Calculations with PBE (GPAW 26.7.0) are used to find the strain along [0001] under uniaxial stress that brings the volume per atom of CdHgTeS (P3m1) to 31.284 Å³, within 0.009 Å³. Calculations are available only at the following settings: -0.5, 0, +0.5 and +1 %.

Starting at +1 %, the calculation returns 31.467 Å³. The current value is too high. Since stretching a crystal usually gives it more volume, the next run uses 0 % and gives 31.346 Å³. Taking the last two results as linear gives about -0.51 % for the target. The nearest available setting is -0.5 %, with 31.283 Å³. This agrees with the target within the tolerance. The search ends after three runs.